Among 12 crystals of three elements, one with a minimum direct gap of 1.84 eV, within 0.30 eV, is sought. Calculations use GLLB-SC in GPAW 26.7.0, for one candidate at a time. Before these calculations, the structures were relaxed with a different method, PBEsol. Each candidate is listed below with its known mean atomic mass.

| candidate | mean atomic mass (u) |
|---|---|
| TlBiBr4 (Cmmm) | 122 |
| KLiS (P4/nmm) | 26 |
| Tl2SiF6 (Fm-3m) | 61 |
| Pb3Se2S (P-3m1) | 135 |
| KAgO (I4/mmm) | 54 |
| Mg3CdF8 (C2/m) | 28 |
| NaTaN2 (R-3m) | 58 |
| BeHgS2 (P-4m2) | 68 |
| ZnSnN2 (Pna2_1) | 53 |
| ZrSO (P2_13) | 46 |
| NaSbTe2 (R-3m) | 100 |
| NaTlO2 (R-3m) | 65 |

Among crystals of three elements, earlier results link a higher mean atomic mass to a smaller minimum direct gap in most cases. This guides the search. The search begins with ZrSO, which gives a minimum direct gap of 4.98 eV. This lies above the target. We therefore try NaSbTe2, whose mean atomic mass is higher, at 100 u. Its result is 1.72 eV. This is the crystal that was looked for. The search took two runs.